### Matching a wanted minimum direct gap with one of the crystals of three elements

Which of 14 crystals of three elements has a minimum direct gap of 4.327 eV, within 0.200 eV? We calculate the minimum direct gap for one candidate at a time, with HSE03 in VASP. Before these calculations, the structures had been relaxed with a different method, LDA. The mean atomic mass of every candidate is already known:

```
candidate       mean atomic mass (u)
AlBN2 (R3m)                       16
ScNbO4 (P-4m2)                    34
Pb2TeSe (R-3m)                   155
Mg4CdO5 (Immm)                    29
BiPS4 (I-4)                       61
CuSbBr4 (P2/m)                    84
Mg4HgO5 (Immm)                    38
YNbO4 (P-4m2)                     41
GaAlAs2 (R3m)                     62
ScAlO3 (R-3)                      24
Li2MnO3 (C2/m)                    19
Ga2AsP (P3m1)                     61
ScTaO4 (P2/c)                     48
YAlO3 (R-3)                       33
```

In earlier results for crystals of three elements, the minimum direct gap mostly falls as the mean atomic mass rises, so a higher mean atomic mass points to a smaller minimum direct gap. This guides our choice. Candidate one is ScAlO3, and its minimum direct gap is 6.301 eV. To come down, we choose BiPS4, whose mean atomic mass is higher, at 61 u. Its result is 1.706 eV. A straight line through the last two results puts the target at a mean atomic mass of about 40 u. Of the crystals left, YNbO4 (41 u) comes nearest, and it gives 3.305 eV. Draw a straight line through the last two results: it reaches the target at a mean atomic mass of about 28 u. Among those left, Mg4CdO5 with 29 u is nearest. Its result is 4.450 eV. That matches 4.327 eV closely enough, and we have found our crystal.